Searching films with (10-10) faces that contain carbon for a chosen density of states near the Fermi level

The question is which of 10 films with (10-10) faces that contain carbon reaches a density of states near the Fermi level of 0.795 states/eV per atom, to within 0.020 states/eV per atom. Each candidate is calculated separately with PBE, using GPAW. Before choosing, we collect what is already known. Earlier calculations provide the mean nearest-neighbour distance for each candidate:

| candidate | crystal structure | film | mean nearest-neighbour distance (Å) |
|---|---|---|---|
| TaNb2C3(10-10) | P-3m1 | 11.0 Å | 2.127 |
| Ta2VC3(10-10) | P-3m1 | 10.8 Å | 2.071 |
| TaVC2(10-10) | R-3m | 5.3 Å | 1.975 |
| TaSiC2(10-10) | P6_3mc | 11.1 Å | 1.931 |
| TiNbC2(10-10) | R-3m | 5.4 Å | 2.019 |
| FeBC(10-10) | P6_3mc | 4.7 Å | 1.686 |
| Ta4Nb2C3(10-10) | – | 8 Å, Nb at the surface | 2.152 |
| V2AlC(10-10) | P6_3/mmc | 7.6 Å | 2.163 |
| TiVC2(10-10) | R-3m | 5.2 Å | 1.939 |
| Nb2C(10-10) | CdI2 type | 10.8 Å | 2.158 |

To decide which candidate to try, we use what is known about films with (10-10) faces that contain carbon. Earlier results show that those with a larger mean nearest-neighbour distance mostly have a higher density of states near the Fermi level.

1. We start with TaVC2(10-10), which gives 0.498 states/eV per atom.
2. Too low. Following the rule of thumb, we pick V2AlC(10-10), with a larger mean nearest-neighbour distance of 2.163 Å. The result is 0.925 states/eV per atom.
3. Linear estimate from the last two results: mean nearest-neighbour distance about 2.106 Å. The nearest remaining candidate, TaNb2C3(10-10) at 2.127 Å, gives 0.386 states/eV per atom.
4. From the last two results, a straight line points to a mean nearest-neighbour distance near 2.154 Å. Ta4Nb2C3(10-10) is nearest among those left, with 2.152 Å, and gives 0.788 states/eV per atom.

This result is within the tolerance, so this is the crystal being sought.